Using SevenNet-0+D3(BJ) in SevenNet, we compute the elastic constant C13 of 9 crystals of space group R-3m that contain oxygen one by one until a candidate reaches 75 GPa within 6 GPa. For each candidate, the formation energy is known from earlier calculations, as the following table shows.

```
candidate   formation energy (eV/atom)
Cs2CdTe2O6                       -1.42
Zr3Hf2O10                        -3.47
Y4HfGe3O14                       -2.96
Cs2CdS2O6                        -1.65
TiSiO4                           -2.82
RbKSn2O3                         -1.54
Y4Zr3HfO14                       -3.55
SnSiO4                           -1.85
Y4HfSi3O14                       -3.31
```

The choice of candidates follows a trend seen in earlier results for crystals of space group R-3m that contain oxygen. In these, a higher formation energy usually comes with a lower elastic constant C13. For RbKSn2O3, the first candidate, the calculation gives 2 GPa. To bring the value up, we move to TiSiO4, which has a lower formation energy (-2.82 eV/atom). Its result is 90 GPa. Since the result is too high, the next candidate has a higher formation energy. SnSiO4 (-1.85 eV/atom) gives 78 GPa. This crystal is therefore the one we look for, and the search ends.